## Finding the biaxial strain in the (10-10) plane that gives AlB2 (P6/mmm) a chosen volume per atom

For AlB2 (P6/mmm), we look for the biaxial strain in the (10-10) plane at which the volume per atom comes to 8.600 Å³, within 0.020 Å³. Each run is a calculation with PBEsol in GPAW. Calculations are available only at the following settings: 0, +0.75, +1.5 and +2.25 %.

We start at 0 % and obtain 8.476 Å³. The value so far is too low. Since stretching a crystal usually gives it more volume, the next setting should lie on the side this indicates, so we try +0.75 %. It gives 8.589 Å³. The search therefore ends after two runs, since the result is within the tolerance.